Question: at which biaxial strain in the (001) plane does the maximum zone-centre phonon frequency without LO shift of NaZnAs (P4/nmm) reach 231.1 cm⁻¹, within 0.4 cm⁻¹? Calculations with PBEsol in VASP answer it. The only available settings are -2.25, -1.5, -0.75 and 0 %.

The search starts at 0 %, which gives 225.5 cm⁻¹.

The opening run took the outermost setting and fell short of the target. This leaves a single direction open. Moving to −1.5 % gives 231.1 cm⁻¹. That is close enough to the target of 231.1 cm⁻¹, and the search stops after two runs.